**Matching a required maximum zone-centre phonon frequency without LO shift within a set of crystals of space group F-43m**

This record covers a search among 16 crystals of space group F-43m for a maximum zone-centre phonon frequency without LO shift of 142.7 cm⁻¹ within 30.0 cm⁻¹. The maximum zone-centre phonon frequency without LO shift of each candidate was calculated individually, using LDA in VASP.

The candidates and their known mean atomic mass were as follows.

```
candidate   mean atomic mass (u)
Be5Pt                      40.02
Zn4SeO7                    37.71
TiNiWMo                    96.59
Zn4WO7                     46.45
Li2PdSb                    60.52
CaMgFeH6                   14.03
Li2GaRh                    46.63
MgZrAlIr                   83.68
InAgAuPd                  131.52
BaNaZrTaO6                 52.85
TaMnAlIr                  113.77
Be5Co                      17.33
MgZrInIr                  105.64
MnCoAgSn                   85.11
AlNiWMo                    91.37
NbNiWMo                   107.85
```

The choice was guided by earlier results for crystals of space group F-43m, among which a higher mean atomic mass mostly went with a lower maximum zone-centre phonon frequency without LO shift. Zn4SeO7 was calculated first. Its maximum zone-centre phonon frequency without LO shift came out at 676.9 cm⁻¹. The value was above the target. MgZrAlIr followed, with a higher mean atomic mass of 83.68 u, and yielded 338.9 cm⁻¹. A straight-line estimate through the two latest results pointed to a mean atomic mass near 110.36 u. Among the candidates left, NbNiWMo (107.85 u) was closest. Its result was 230.3 cm⁻¹. A straight line through the last two results put the target at a mean atomic mass of about 127.35 u. Of the remaining candidates, InAgAuPd came nearest (131.52 u) and gave 163.0 cm⁻¹. The result met the target of 142.7 cm⁻¹ within the tolerance, so this was the crystal being sought.